# Search over biaxial strain in the (100) plane for a given density of Mo2SeS3 (C2/m)

The question addressed here is at which biaxial strain in the (100) plane the density of Mo2SeS3 (C2/m) comes to 5.539 g/cm³, allowing a deviation of 0.010 g/cm³. Calculations with PET-MAD-S 1.6+D3(BJ), run in UPET, are used to answer it. The settings available for runs are -0.8, 0, +0.8 and +1.6 %, and each run uses exactly one of them.

The initial run is made at 0 % and gives 5.458 g/cm³.

The result up to here was too low. Given that stretching a crystal usually lowers its density, the appropriate next setting was −0.8 %, and it gave 5.540 g/cm³.

The result falls within the tolerance around the target 5.539 g/cm³, which ended the search after two runs.

The interpolated setting for exactly 5.539 g/cm³ lies at about −0.790 %.